Screening crystals that contain cadmium for a chosen effective electron mass

In this example we search 8 crystals that contain cadmium for an effective electron mass of 0.451 mₑ, allowing 0.006 mₑ, and we calculate the effective electron mass of one candidate at a time with PBEsol+D3 in GPAW 26.7.0. Each candidate's minimum direct gap is already available from earlier calculations, and the table below sets these values out.

| candidate | minimum direct gap (eV) |
|---|---|
| ZnCdSe2 (P3m1) | 0.742 |
| CsCdBr3 (cubic perovskite) | 1.174 |
| CdGeO3 (R-3c) | 1.132 |
| CdZnS2 (P3m1) | 1.390 |
| CsCdCl3 (cubic perovskite) | 2.329 |
| Al2CdS4 (spinel) | 2.499 |
| CdS (P6_3mc) | 1.096 |
| ZnCdTe2 (P3m1) | 0.842 |

Among crystals that contain cadmium, a larger minimum direct gap has mostly gone together with a larger effective electron mass in earlier results. We use this trend to decide which candidate to try next. Beginning with CsCdBr3, we find an effective electron mass of 0.148 mₑ. As the last result is too low, we pick CsCdCl3, whose minimum direct gap of 2.329 eV is larger, and find 0.242 mₑ. Since the value is too low, the search turns to a larger minimum direct gap, choosing Al2CdS4 (2.499 eV). It gives 0.451 mₑ. The result lies close enough to the target of 0.451 mₑ, and this crystal is therefore the one sought.